Volume per atom of CaIn2Si2 (P4mm) as a function of biaxial strain in the (001) plane

Target: a volume per atom of 28.237 Å³ for CaIn2Si2 (P4mm), within 0.060 Å³. Setting: biaxial strain in the (001) plane. Method: r2SCAN in VASP. For this, the options are -1, 0, +1 and +2 %, with nothing outside that list.

The search opens with a run at 0 %. The result is 27.861 Å³. So far the result is too low, and stretching a crystal usually gives it more volume. That points to +1 %, and the run there gives 28.250 Å³. This result is within tolerance, and the search is done. For exactly 28.237 Å³, interpolating between the runs gives a setting of about +0.97 %.